# Screening crystals of space group Pmm2 for a target formation energy

Target: a formation energy of -1.158 eV/atom, within 0.040 eV/atom, among 10 crystals of space group Pmm2. Calculations run one candidate at a time, with PBEsol+D3(BJ) in GPAW. Each candidate is listed with its mean atomic mass, which is already known.

```
candidate,mean atomic mass (u)
KGaTeO,63.1
KGaSO,39.2
Ga3SbAsP,72.8
SrCaAsI,82.4
Al2Se2BrCl,54.5
K2Ga2TeSO2,51.2
SrPbAsBr,112.4
SrPbAsI,124.2
Al4SbAs2P,51.3
GaInSbAs,95.3
```

In crystals of space group Pmm2, mean atomic mass is a useful guide, since earlier results mostly pair a higher mean atomic mass with a higher formation energy.

1. First candidate: KGaSO, with a formation energy of -1.315 eV/atom.
2. That is below the target, so the next candidate should have a higher mean atomic mass: K2Ga2TeSO2, whose mean atomic mass is 51.2 u. It gives -1.149 eV/atom.

The search ends here, with this crystal as the answer.